The aim is to determine at which pressure the maximum zone-centre phonon frequency without LO shift of Sn2SeS (Pmn2_1) reaches 251.73 cm⁻¹, within 0.50 cm⁻¹. This is addressed with calculations at the rVV10 level in the unnamed code. Calculations are available only at 0, 2, 4 and 6 GPa.

The first run, at 0 GPa, gives 241.87 cm⁻¹.
A value that is too low at the very edge of the range leaves only one direction open. Accordingly, 2 GPa is tried next, with a result of 243.48 cm⁻¹.
The result approached the target without reaching it, so the search continues in the same direction. At 4 GPa the value is 247.09 cm⁻¹.
On a linear estimate from the last two points, the target would be met at about 6.6 GPa. A run at 6 GPa, the nearest setting available, gives 251.56 cm⁻¹.
The result meets the target of 251.73 cm⁻¹ within the tolerance, so the search stops after four runs.